The question is at which pressure the lattice parameter c of Al2AsP (P3m1) comes to 12.9544 Å to within 0.0050 Å. It is answered by calculations with PBE in GPAW. The available settings are limited to 0, 0.5, 1, 1.5 and 2 GPa, and each run uses one of these.

At 0 GPa the first result is 13.0351 Å. The current result is too high. It is known that pressure usually shortens the lattice parameters, so the search moves to 0.5 GPa, where the value is 13.0070 Å.

A straight line through the last two runs reaches the target at about 1.44 GPa. The nearest available setting is 1.5 GPa, which gives 12.9534 Å. The value is within the tolerance, which ends the search after three runs.

The table below records every run in the sequence in which it was made.

```
pressure (GPa)    c (Å)
0               13.0351
0.5             13.0070
1.5             12.9534
```